The task: find, among 16 films with (11-20) faces that contain nitrogen, a crystal whose ionisation energy equals 5.73 eV to within 0.09 eV. PBEsol calculations in SIESTA 5.4.2 handle one candidate at a time. From earlier calculations we already know the band gap of every candidate. The table collects these values.

| candidate | crystal structure | film | band gap (eV) |
|---|---|---|---|
| GaBN2(11-20) | R3m | 5.8 Å | 2.16 |
| Al3InN4(11-20) | P3m1 | 8.0 Å | 1.49 |
| In5As3N2(11-20) | R3m | 7.9 Å | 0.49 |
| CdGeN2(11-20) | P3m1 | 6.6 Å | 0.26 |
| ScInN2(11-20) | R-3m | 6.5 Å | 0.40 |
| Li2SnN2(11-20) | P-3m1 | 8.1 Å | 0.60 |
| Ca2NCl(11-20) | P-3m1 | 5.4 Å | 0.72 |
| InAlN2(11-20) | P3m1 | 9.9 Å | 1.12 |
| AlGaAsN(11-20) | P3m1 | 5.3 Å | 0.54 |
| In4As2PN(11-20) | R3m | 8.1 Å | 0.76 |
| GaIn3N4(11-20) | R3m | 3.4 Å | 1.45 |
| BN(11-20) | wurtzite | 5.1 Å | 3.82 |
| AlInSbN(11-20) | P3m1 | 3.9 Å | 1.51 |
| Li3N(11-20) | P6/mmm | 12.6 Å | 0.65 |
| Ga2PN(11-20) | R3m | 3.5 Å | 2.42 |
| InN(11-20) | wurtzite | 7.2 Å | 0.67 |

To choose candidates, we use a trend from earlier results: among films with (11-20) faces that contain nitrogen, a larger band gap mostly comes with a higher ionisation energy.

First we compute AlGaAsN(11-20) and find an ionisation energy of 5.02 eV.

We need a larger band gap and take InAlN2(11-20), with 1.12 eV. It returns 5.27 eV.

A linear estimate from the last two results suggests a band gap of roughly 2.19 eV. The closest remaining candidate is GaBN2(11-20) (2.16 eV), which yields 5.37 eV.

That is too low, so we take a crystal with a larger band gap: Ga2PN(11-20), with 2.42 eV. It gives 5.69 eV.

With 5.69 eV, Ga2PN(11-20) answers the question after four runs.